We are looking among 12 crystals of space group P3m1 for one with a lattice parameter a of 4.26 Å, to within 0.02 Å. Each candidate is calculated separately with PBE+D3 in SIESTA. Below is the mean atomic mass of each candidate, known before the search starts.

| candidate | mean atomic mass (u) |
|---|---|
| SnSeS | 77 |
| AlGa2InAs4 | 73 |
| Ga3AlAs4 | 67 |
| AlGaSbAs | 73 |
| Zn3CdSe4 | 78 |
| MgHgSe2 | 96 |
| HgZnTe2 | 130 |
| ZnHgSe2 | 106 |
| Ga4TeSe2S | 75 |
| AlGaSbP | 62 |
| SrMg2CO | 33 |
| CdI2 | 122 |

Earlier results tell us that for crystals of space group P3m1, the lattice parameter a is mostly larger when the mean atomic mass is higher. That guides the choice here.

For AlGaSbP, the first candidate, the lattice parameter a is 4.12 Å.

The result is below the target. We move to a higher mean atomic mass and pick SnSeS (77 u), which gives 3.81 Å.

The value for SnSeS moved the wrong way, which shows that the mean atomic mass is not the whole story. We keep going. Since we fell short, we look for a higher mean atomic mass. HgZnTe2, at 130 u, gives 4.49 Å.

Fitting a straight line to the last two results gives an estimated mean atomic mass of 112 u. ZnHgSe2, at 106 u, is the best match left. It yields 4.18 Å.

Drawing a straight line through the last two points, we expect the target near a mean atomic mass of 112 u. So we take CdI2 (122 u) and get 4.26 Å.

That is close enough to 4.26 Å, and this crystal is the one we were after.